Finding the biaxial strain in the (10-10) plane that gives ScAlO3 (R32) a target volume per atom

The target here is a volume per atom of 9.92 Å³ for ScAlO3 (R32), accepted within 0.02 Å³. Runs at different values of the biaxial strain in the (10-10) plane are calculated with PET-OMAD-S in UPET 0.3.1 until one meets it. Only the settings -1.5, -0.75, 0, +0.75 and +1.5 % can be computed.

The starting point is 0 %, and the result there is 10.04 Å³. Because stretching a crystal usually gives it more volume, and the value so far is too high, the workflow moves to -1.5 %. This run gives 9.86 Å³. From the last two runs, a linear estimate puts the target at about -1.00 %. The run is made at -0.75 %, the nearest available setting, and gives 9.95 Å³. Since -1.5 % and -0.75 % are neighbours among the available settings and their results bracket 9.92 Å³ without either being within the tolerance, no setting satisfies the search. The best available is -0.75 %, at 9.95 Å³. Linear interpolation gives about -1.00 % for the target.